Sought: the pressure that brings the shear modulus of Ta2C (CdI2 type) to 158.41 GPa, within 0.60 GPa. Each run uses PBEsol in VASP. The choice is limited to 0, 3, 6 and 9 GPa, since calculations are possible at these settings and at no others.

At 0 GPa, the first calculation gives 149.74 GPa. The search began at the limit of the available settings, and the result there was too low. With only one direction left open, the next run took 3 GPa and returned 153.99 GPa. By a straight line through the last two runs, the target lies at about 6.1 GPa. Taking the nearest setting, 6 GPa, the result is 158.13 GPa. This is within the tolerance. The search is complete after three runs.

The table below lists every run described above, in the order in which they were made.

```
pressure (GPa)  shear modulus (GPa)
0                            149.74
3                            153.99
6                            158.13
```